Adjusting biaxial strain in the (010) plane to reach a given mean nearest-neighbour distance in NaLiIr2O4 (P2/m)

Task: find the biaxial strain in the (010) plane at which the mean nearest-neighbour distance of NaLiIr2O4 (P2/m) reaches 2.141 Å, within 0.002 Å. Calculations with PBE in SIESTA 5.4.2 answer this. The available settings are limited to -2.4, -1.2, 0, +1.2 and +2.4 %. No other values can be run.

Run 1 is at 0 %: 2.156 Å. The current value is too high, and stretching a crystal usually moves its atoms apart. The search therefore moves to -1.2 %. The result there is 2.141 Å. The target is met within the tolerance, which ends the search.